# Finding a crystal with a given surface energy among films with (001) faces that contain tellurium

The question was which of 11 films with (001) faces that contain tellurium reaches a surface energy of 0.21 J/m² within 0.04 J/m², and we answered it by calculating one candidate at a time with PBEsol in VASP. The mean nearest-neighbour distance of every candidate is available from earlier calculations and is collected here.

```
candidate       crystal structure    film  mean nearest-neighbour distance (Å)
PbTe(001)               rock salt  12.9 Å                                3.058
Pb3Te2Se(001)                Immm  20.1 Å                                3.073
Pb4TeSe2S(001)               C2/m  14.2 Å                                2.849
LiScTe4(001)               P2_1/c  13.9 Å                                2.802
CrGeTe2(001)                 Pnnm   6.1 Å                                2.783
Rh3Te4(001)                  C2/m  11.9 Å                                2.578
Ag2Te(001)                 P2_1/c  15.2 Å                                2.770
RuTe2(001)                   Pa-3  12.8 Å                                2.578
ReTeS(001)                  F-43m  15.0 Å                                2.466
TeSe(001)                  P4/mmm   9.4 Å                                2.793
FeTe2(001)                   Pnnm   9.6 Å                                2.447
```

In earlier results for films with (001) faces that contain tellurium, the surface energy was mostly lower where the mean nearest-neighbour distance was larger. The search uses this as a guide.

The first candidate is LiScTe4(001), whose surface energy comes out as 0.33 J/m². The result exceeds the target, so the next choice was Pb4TeSe2S(001), with its larger mean nearest-neighbour distance of 2.849 Å. It gives 0.48 J/m². With Pb4TeSe2S(001) the value moved the wrong way, so the mean nearest-neighbour distance is not the only factor at work, and we carried on with the remaining candidates. Since the result is too high, we chose PbTe(001), whose mean nearest-neighbour distance is larger at 3.058 Å, and obtained 0.22 J/m². The result falls within the tolerance, so this is the crystal the search was looking for.